# Finding a crystal with a chosen effective hole mass among crystals of space group I-4m2

The question is which of 11 crystals of space group I-4m2 has an effective hole mass of 0.38 mₑ, within 0.01 mₑ. The effective hole mass is calculated with PBEsol+D3(BJ) in SIESTA, one candidate at a time.

The minimum direct gap of every candidate is available from previous calculations, listed below.

| candidate | minimum direct gap (eV) |
|---|---|
| Zn5SeS4 | 2.1 |
| Al4GaAs3P2 | 1.5 |
| AlGa2As2P | 1.5 |
| MgCd4Se5 | 1.0 |
| Mg5SeS4 | 3.1 |
| ZnCd4Se5 | 0.8 |
| Al4GaSb2As3 | 0.7 |
| Mg2HgTe2Se | 1.0 |
| Cd4HgSe5 | 0.3 |
| Zn2HgTe2Se | 0.4 |
| Al5As2P3 | 1.4 |

Earlier results for crystals of space group I-4m2 show that those with a larger minimum direct gap mostly have a larger effective hole mass. That is a useful guide when choosing the next candidate.

First up is Cd4HgSe5, with an effective hole mass of 0.10 mₑ. The result is below the target, so I moved to a crystal with a larger minimum direct gap, namely Al5As2P3 (1.4 eV). That gives 0.32 mₑ. We are below the target, so I chose Al4GaAs3P2, which has a larger minimum direct gap (1.5 eV). The calculation gives 0.25 mₑ. So Al4GaAs3P2 didn't follow the trend. Its result is further off, and the minimum direct gap is evidently not all that counts. To bring the value up, the next candidate needs a larger minimum direct gap. That is Zn5SeS4, with 2.1 eV, which gives 0.38 mₑ. So this crystal is the one, found after four runs.